We calculate the band gap on the k-point mesh of 12 crystals of space group Ima2 one by one with PBE+U in VASP 6.6.1 until one lands within 0.10 eV of 4.02 eV. Gaps under 0.1 eV are given as zero.

Earlier calculations give the formation energy of each candidate, as listed below.

```
candidate,formation energy (eV/atom)
Cd2FeNiO5,-1.274
Na2LiCrF7,-2.916
Sr2VInO5,-2.631
Li2MgFeF7,-3.168
Ca2VInO5,-2.721
Li2CrCdF7,-2.905
GaCd2NiO5,-1.463
Li2ZnNiF7,-2.544
Sr2GaNiO5,-2.360
Na2MnTlF7,-2.693
Ca2CrSbO5,-2.574
V2ZnCdO7,-2.033
```

For crystals of space group Ima2, earlier results link a higher formation energy to a smaller band gap on the k-point mesh in most cases, and the search follows this trend.

Starting with Sr2GaNiO5, we obtain 0.00 eV. Too low. The next choice is Li2MgFeF7, with a lower formation energy of -3.168 eV/atom, and it returns 4.03 eV. The result lies within the tolerance, so this is the crystal we look for, found after two runs.